# Search over biaxial strain in the (11-20) plane for a target minimum optical phonon frequency in LaGa2 (P6/mmm)

At which biaxial strain in the (11-20) plane does the minimum optical phonon frequency of LaGa2 (P6/mmm) come to 55.92 cm⁻¹, within 0.40 cm⁻¹? Calculations with PBEsol in GPAW give the answer. Calculations are available only at the following settings: -3.6, -2.4, -1.2 and 0 %.

The search begins with a run at −1.2 %. The result is 52.85 cm⁻¹.

This value is too low. With only one run we cannot tell in which direction to move, so we try −2.4 % next and get 55.74 cm⁻¹.

This is within the tolerance, so the search stops here.